The question to be answered is at which pressure the lattice parameter c of SrSnPb2 (P4/mmm) reaches 4.9668 Å, within 0.0040 Å. It is answered by calculations with r2SCAN in VASP. It is assumed that runs are possible at 0, 0.5, 1 and 1.5 GPa and at no other settings.

The first run, at 1 GPa, gives 4.9155 Å. The next setting is fixed by the observation that pressure usually shortens the lattice parameters. As the present value is too low, the run is made at 0.5 GPa. It gives 4.9398 Å.

A straight-line estimate from the last two runs gives approximately -0.06 GPa. The nearest possible setting, 0 GPa, is taken, and a value of 4.9652 Å results. The target of 4.9668 Å is thus met within the tolerance, and the search is complete after three runs.